## Screening crystals that contain niobium by volume per atom

The search looks among 12 crystals that contain niobium for one with a volume per atom of 21.116 Å³ ± 0.300 Å³. Candidates are calculated one by one with PBE+D3(BJ) in GPAW 26.7.0.

Known values of mean atomic mass for all candidates:

```
candidate    structure  mean atomic mass (u)
NbSe2             R-3m                    84
NbPtTe4           C2/m                   133
NbBi2SbCl2        P3m1                   117
TaNb3Se8          P3m1                    91
Nb4Te2Se3S3       P3m1                    80
Nb4FeSe8          C2/m                    81
TaNbW2S8          Pmm2                    75
NbWMo2Se8        P-6m2                    92
TaNbTe2Se2       P-6m2                   114
TaNbSeS3          P3m1                    75
NbCoS4           P-6m2                    47
ZrNbMo4S12          Cm                    53
```

The search draws on a trend seen earlier for crystals that contain niobium: a higher mean atomic mass mostly comes with a larger volume per atom.

The first candidate is ZrNbMo4S12, with a volume per atom of 17.765 Å³.

The result falls short of the target. Moving to a higher mean atomic mass, we take NbSe2 (84 u), which gives 21.183 Å³.

The search therefore ends: this is the crystal sought.